### Crystals of space group Imm2: selection by Young's modulus

This section searches 13 crystals of space group Imm2 for a crystal with a Young's modulus of 186 GPa, allowing a deviation of 7 GPa. Calculations with PET-OMat-S in UPET are carried out for one candidate after another.

Values of the volume per atom for the candidates are known from earlier calculations and are collected below.

| candidate | volume per atom (Å³) |
|---|---|
| GaIn2As2P | 26.49 |
| Al2NiCu | 12.99 |
| NbSi2Ge2C | 17.94 |
| HfMoP2 | 16.15 |
| LaSmCu2Rh2 | 18.25 |
| Ga2MoB2 | 12.65 |
| InFe6Pb5 | 19.79 |
| Al2GaP3 | 20.88 |
| Ga7As2P3N2 | 18.66 |
| TiNb3N2 | 13.69 |
| ZrHfNbN3 | 11.62 |
| V2CrRh5 | 13.59 |
| Ti3WCN | 12.83 |

Earlier results for crystals of space group Imm2 show that those with a larger volume per atom mostly have a lower Young's modulus. This guides the choice of candidates. The first candidate is Ga7As2P3N2, whose Young's modulus comes out as 130 GPa. This is too low, so the next candidate should have a smaller volume per atom: TiNb3N2, with 13.69 Å³. It gives 169 GPa. Since the result is below the target, a crystal with a smaller volume per atom is chosen next. This is Ti3WCN, whose volume per atom is 12.83 Å³, and its result is 191 GPa. This is close enough to the target of 186 GPa, and the search among the crystals ends here.